This section searches 11 crystals that contain niobium for a density of 6.608 g/cm³ ± 0.300 g/cm³. Calculations use PBEsol in VASP 6.6.1, one candidate at a time. Each candidate is listed with its known mean atomic mass.

```json
[
  {"candidate": "Nb2VMoO8 (Pm)", "mean atomic mass (u)": 38.4},
  {"candidate": "ZrNb2CN2 (Immm)", "mean atomic mass (u)": 52.8},
  {"candidate": "NbGaC2 (P-3m1)", "mean atomic mass (u)": 46.7},
  {"candidate": "NbIr3 (P6_3/mmc)", "mean atomic mass (u)": 167.4},
  {"candidate": "Ba2SrNb3O9 (Cmmm)", "mean atomic mass (u)": 52.3},
  {"candidate": "Ta2NbWSe8 (P-1)", "mean atomic mass (u)": 105.9},
  {"candidate": "NbW (Fd-3m)", "mean atomic mass (u)": 138.4},
  {"candidate": "Cs3TaNb2O9 (Cmmm)", "mean atomic mass (u)": 60.6},
  {"candidate": "Ta2Nb4N3 (C2/m)", "mean atomic mass (u)": 86.2},
  {"candidate": "NbMo3N4 (Cmmm)", "mean atomic mass (u)": 54.6},
  {"candidate": "NbVRu2O8 (Pm)", "mean atomic mass (u)": 39.5}
]
```

Among crystals that contain niobium, a higher mean atomic mass has mostly gone with a higher density in earlier results, and the search uses this.

1. Ta2NbWSe8 is calculated first. Result: 8.475 g/cm³.
2. Above target. A candidate with a lower mean atomic mass is taken: Ta2Nb4N3, mean atomic mass = 86.2 u, giving 10.876 g/cm³.
3. For Ta2Nb4N3, the deviation from the target increased despite the trend in mean atomic mass. The rule of thumb does not hold in every case. Since the value is above the target, NbVRu2O8 is chosen for its lower mean atomic mass (39.5 u). Result: 6.210 g/cm³.
4. A straight line through the last two results puts the target at a mean atomic mass of about 43.5 u. Of the candidates left, NbGaC2 comes nearest, at 46.7 u, and it gives 6.072 g/cm³.
5. NbGaC2 does not follow the rule of thumb: its result lies further from the target. Mean atomic mass alone does not determine the outcome. Since the value is below the target, Ba2SrNb3O9 is chosen for its higher mean atomic mass (52.3 u). Result: 6.526 g/cm³.

This crystal is the one that was looked for.